The goal is the biaxial strain in the (001) plane at which GaAlN2 (P4/mmm) has an in-plane stress of 5.992 GPa, to within 0.800 GPa. Runs use PBE+D3 in VASP 6.6.1. Settings available for runs: -2.4, -1.2, +1.2 and +2.4 %. Intermediate values are not covered.

We start at +1.2 % and obtain 4.555 GPa. More stretching needs more tensile stress. With the value so far too low, the search continues at +2.4 %, which yields 8.407 GPa. The closest result is 4.555 GPa for +1.2 %, which is still outside the tolerance. Its neighbour setting gives a result on the other side of 5.992 GPa, so the target lies between +1.2 % and +2.4 %. A straight line through both results crosses the target at about +1.6 %.